Search over the thickness of a film with (110) faces for AlP (zinc blende), target surface energy 0.929 J/m², tolerance 0.001 J/m². Method PBE, program CP2K. The calculations can be done at 3.9, 7.8, 11.7 and 15.6 Å and at no other settings.

Run 1, at 7.8 Å, gives 0.917 J/m².

Result too low, direction unknown from one point. Run at 15.6 Å gives 0.931 J/m².

Since the target falls between the results at 7.8 Å and 15.6 Å, the next run is at 11.7 Å. It gives 0.929 J/m².

The target was 0.929 J/m², and this result is within tolerance. Done.